# Crystals that contain niobium: finding a crystal by its formation energy

Here the target is a formation energy of -0.57 eV/atom, within 0.03 eV/atom. There are 11 crystals that contain niobium to choose from. We work through them one at a time with PBE+D3(BJ) in VASP.

From earlier calculations we have the mean nearest-neighbour distance of all candidates. The table lists them.

```json
[
  {"candidate": "Nb3SeS5 (Cm)", "mean nearest-neighbour distance (Å)": 2.476},
  {"candidate": "TiNbMo2S8 (P3m1)", "mean nearest-neighbour distance (Å)": 2.419},
  {"candidate": "NbWSe3S (P3m1)", "mean nearest-neighbour distance (Å)": 2.522},
  {"candidate": "NbMo3Se4S4 (P3m1)", "mean nearest-neighbour distance (Å)": 2.460},
  {"candidate": "Ti2NbMoS8 (P-6m2)", "mean nearest-neighbour distance (Å)": 2.426},
  {"candidate": "NbMoSe2S2 (Cm)", "mean nearest-neighbour distance (Å)": 2.458},
  {"candidate": "Nb2TeSe3 (P3m1)", "mean nearest-neighbour distance (Å)": 2.625},
  {"candidate": "NbBiSe4 (Pmn2_1)", "mean nearest-neighbour distance (Å)": 2.613},
  {"candidate": "NbTe2 (CdI2 type)", "mean nearest-neighbour distance (Å)": 2.788},
  {"candidate": "NbWSe2S2 (Cm)", "mean nearest-neighbour distance (Å)": 2.459},
  {"candidate": "NbSbI (R3m)", "mean nearest-neighbour distance (Å)": 2.845}
]
```

For crystals that contain niobium, earlier results link mean nearest-neighbour distance and formation energy. Where the mean nearest-neighbour distance is larger, the formation energy is mostly higher too. That steers the search. Our first choice is NbWSe2S2. The calculation gives -0.87 eV/atom. This is below the target. Next comes NbBiSe4, whose mean nearest-neighbour distance is larger: 2.613 Å. It gives -0.48 eV/atom. This is above the target. Next comes NbWSe3S, whose mean nearest-neighbour distance is smaller: 2.522 Å. It gives -0.77 eV/atom. The search ends here without a match. The results so far and the rule behind the search suggest that the wanted crystal should have a mean nearest-neighbour distance between 2.522 Å and 2.613 Å. None of the untried candidates falls in that range. The closest result was that of NbBiSe4, at -0.48 eV/atom.